Using the unnamed code with PBEsol, the substitution energy is calculated for one of 11 lead-doped crystals that contain oxygen after another, until one comes within 0.2 eV of 7.0 eV.

The change in volume per atom of each candidate comes from earlier calculations and is collected in the following table.

```
candidate	crystal structure	defect	change in volume (%)
Ba3In2O5F2	I4/mmm	Pb-doped, cell of 24 atoms	3.78
Ba2In2O5	Ima2	Pb-doped, cell of 36 atoms	2.02
SrSc2O4	Cmcm	Pb-doped, cell of 42 atoms	2.30
Y2O3	Ia-3	Pb-doped, cell of 40 atoms	0.84
Al3GaO6	Cm	Pb-doped, cell of 30 atoms	6.14
Ti4O5	I4/m	Pb-doped, cell of 36 atoms	5.10
Sr4SnO6	R-3c	Pb-doped, cell of 44 atoms	0.93
GaAgO2	R-3m	Pb-doped, cell of 52 atoms	3.02
BaBiO3	R-3	Pb-doped, cell of 30 atoms	-0.76
MgO2	Pa-3	Pb-doped, cell of 48 atoms	3.98
CaAl2O4	P2_1/m	Pb-doped, cell of 28 atoms	7.12
```

As a guide, earlier results show that lead-doped crystals that contain oxygen with a larger change in volume per atom mostly have a higher substitution energy. The first candidate is Pb-doped Sr4SnO6, and its substitution energy comes out as 2.6 eV. The value falls short, so the search turns to Pb-doped MgO2, whose change in volume per atom is larger at 3.98 %. Its result is 4.9 eV. Drawing a straight line through the two latest results, the target should lie near a change in volume per atom of 6.76 %. The closest remaining candidate is Pb-doped CaAl2O4 (7.12 %), which yields 7.8 eV. A linear estimate based on the last two results gives a change in volume per atom of about 6.25 %. Since Pb-doped Al3GaO6 is nearest among those left, at 6.14 %, it is calculated next and gives 6.9 eV. That matches 7.0 eV within the tolerance, so this crystal is the one sought, found after four runs.